At which pressure does the lattice parameter c of Cu7Rh (P-6m2) reach 7.1964 Å, within 0.0080 Å? We answer this with calculations using r2SCAN in VASP. Only a fixed set of settings is available. These are 0, 2.5, 5, 7.5 and 10 GPa.

We begin with 10 GPa. This gives 7.1308 Å.

The result so far is too low. We know that pressure usually shortens the lattice parameters. So the next run uses 7.5 GPa. It gives 7.1646 Å.

A straight line through the last two runs reaches the target at about 5.1 GPa. The nearest available setting is 5 GPa. It gives 7.2015 Å.

This result matches 7.1964 Å within the tolerance. So the search is complete.